The question is at which strain along [1-100] under uniaxial stress the mean nearest-neighbour distance of AlGa2InO6 (R3) reaches 1.938 Å, to within 0.001 Å. We answer it by calculation with PBE in VASP 6.6.1. The calculations are limited to a fixed set of settings, namely -4.5, -3, -1.5 and 0 %, and no values in between are available.

At 0 %, the starting point, the result is 1.956 Å. The value so far is too high. Since stretching a crystal usually moves its atoms apart, the next setting should lie on the side this indicates, and so we take -3 %, which gives 1.938 Å. That lies within the tolerance of the target, so the search ends here.